Calculations with BLYP in Quantum ESPRESSO determine the biaxial strain in the (0001) plane at which the band gap of SiC (P6_3mc) comes to 2.070 eV, within 0.005 eV. The available settings are limited to 0, +1, +2 and +3 %.

Starting at 0 % gives a value of 2.090 eV. The starting setting lay at the limit of the range, and its value exceeded the target. All remaining candidates lay on one side of it. +2 % was tried next and gave 2.024 eV. By a straight line through the two latest values, the target lies at about +0.6 %. At +1 %, the nearest setting, the result is 2.069 eV. The target of 2.070 eV is met within the tolerance, and the search is complete.